Calculations with MACE-MPA-0 in MACE were used to find the pressure at which K2TeBrF6 (Fm-3m) has a lattice parameter a of 9.4832 Å, within 0.0200 Å. Only 0, 1, 2, 3 and 4 GPa are available as settings for these runs.

The first run, at 1 GPa, gave 9.5934 Å. It is known that pressure usually shortens the lattice parameters. With the current value too high, the search was therefore moved to 3 GPa, where 9.4072 Å was found. A straight line through the last two runs reaches the target at about 2.2 GPa. The nearest available setting, 2 GPa, was run next and gave 9.4888 Å. This lies within the tolerance, and the search was stopped after three runs.